The question addressed here is which share of Zn replaced by Be gives Zn2CdHgS4 (P3m1) a volume per atom of 23.22 Å³, with a tolerance of 0.20 Å³. The answer is obtained from PBE calculations in GPAW. Runs can be carried out at 0, 33.3, 50, 83.3 and 100 % only.

Starting at 33.3 %, the value obtained is 22.06 Å³. The value falls short of the target, but one run alone does not indicate the direction of change. A second calculation at 50 % gives 21.54 Å³. Reversing the direction of the search, the next run is made at 0 %. It gives 23.19 Å³. This is sufficiently close to 23.22 Å³, and the search concludes at this point.

For reference, all runs described above are summarised below in chronological order.

| share replaced (%) | volume per atom (Å³) |
|---|---|
| 33.3 | 22.06 |
| 50 | 21.54 |
| 0 | 23.19 |